## Finding a crystal with a chosen band gap among crystals that contain aluminium

A band gap of 1.389 eV, to within 0.100 eV, is sought among 8 crystals that contain aluminium. Each candidate in turn is calculated with PBEsol+D3 in SIESTA 5.4.2.

Previous calculations give the mean nearest-neighbour distance for each of the candidates. These values are set out in the table that follows.

```
candidate,structure,mean nearest-neighbour distance (Å)
LaAlO3,cubic perovskite,2.038
AlGa2As3,P3m1,2.452
GaAlAs2,Pmc2_1,2.451
Al4Te2SeS,P3m1,2.523
AlCuSe2,R-3m,2.328
Al2BiAs,P3m1,2.540
Al2O3,R3m,1.863
Al2BiSb,R3m,2.689
```

Earlier results for crystals that contain aluminium show that those with a larger mean nearest-neighbour distance mostly have a smaller band gap. This trend, which holds for crystals that contain aluminium, guides the choice of candidates. For LaAlO3, the first candidate, the band gap comes out at 3.434 eV. This is too high, so the next candidate has a larger mean nearest-neighbour distance: AlGa2As3, with 2.452 Å. It gives 0.872 eV. A linear estimate from the last two results places the target at a mean nearest-neighbour distance of about 2.368 Å. The nearest remaining candidate is AlCuSe2, at 2.328 Å, which yields 1.065 eV. The search ends here without a result. By the rule applied and the data gathered, the mean nearest-neighbour distance of the wanted crystal ought to lie between 2.038 Å and 2.328 Å. No remaining candidate has a value in this window. The closest approach was 1.065 eV, for AlCuSe2.